Which of 11 crystals that contain bismuth has a band gap of 0.25 eV, within 0.02 eV? To find out, we calculate the band gap with optB88-vdW in VASP, one candidate at a time. Before these calculations, the structures had been relaxed with PBE+D3(BJ).

Each candidate's mean atomic mass is known in advance, as the table shows:

| candidate | mean atomic mass (u) |
|---|---|
| BiSb3Te2Se4 (Pm) | 114.53 |
| BiAsTe (P3m1) | 137.17 |
| BiPTe (P3m1) | 122.52 |
| GaBiTe4 (P2/m) | 131.52 |
| Bi3As3Te4Se2 (P3m1) | 126.67 |
| Bi2Te3 (R-3m) | 160.15 |
| NbBiC2 (R3m) | 81.48 |
| Bi4S3O3 (C2) | 98.01 |
| BiSbTe2Se (R3m) | 132.98 |
| CuBiCl4 (C2/m) | 69.05 |
| Bi4AsTe4Cl (C2/m) | 145.67 |

Among crystals that contain bismuth, a higher mean atomic mass has mostly gone together with a smaller band gap in earlier results. That helps decide which candidate to try. The search begins with Bi4S3O3, giving 0.60 eV. The value lies above the target. A crystal with a higher mean atomic mass should help, so BiAsTe (137.17 u) is next, giving 0.00 eV. Drawing a straight line through the last two points suggests a mean atomic mass of roughly 120.85 u. The nearest remaining candidate is BiPTe (122.52 u), which gives 0.00 eV. Since the value falls short, we look for a lower mean atomic mass and choose BiSb3Te2Se4, with 114.53 u. Its result is 0.26 eV. That settles it: this crystal is the one we were after.